The task is to find the strain along [0001] under uniaxial stress at which NiBi (NiAs type) has a density of 11.769 g/cm³, to within 0.006 g/cm³, using calculations with PET-OMAD-S in UPET. Only -2, -1, 0, +1 and +2 % are available as settings for the runs, and any answer must be chosen from among them.

We begin with a run at 0 %, which gives 11.780 g/cm³. Our current result is too high, and we know that stretching a crystal usually lowers its density. This tells us which side of the range to search, and the next run, with +1 %, gives 11.751 g/cm³. Since 0 % and +1 % are neighbouring settings and neither of their results comes within the tolerance of the target, there is nothing left to try, even though the target of 11.769 g/cm³ lies between them. We therefore record 0 %, with 11.780 g/cm³, as the closest setting, and note that linear interpolation puts the target at about +0.4 %.